Finding the biaxial strain in the (001) plane at which CsCdCl3 (cubic perovskite) reaches a target volume per atom

At which biaxial strain in the (001) plane does the volume per atom of CsCdCl3 (cubic perovskite) reach 29.281 Å³, within 0.100 Å³? Runs with r2SCAN+D3(BJ) in VASP answer this. The available settings are -3, -1.5, 0, +1.5 and +3 %. No other setting can be run.

A first run at 0 % yields 28.634 Å³. It is known that stretching a crystal usually gives it more volume. Because the current value is too low, the next run used +3 % and obtained 29.828 Å³. A linear estimate puts the target at roughly +1.6 %, so the next run is at +1.5 %, the closest setting. It gives 29.221 Å³. That result is within the tolerance, and the search stops after three runs.

All runs are collected in the following table in the order they were carried out.

| strain (%) | volume per atom (Å³) |
|---|---|
| 0 | 28.634 |
| 3 | 29.828 |
| 1.5 | 29.221 |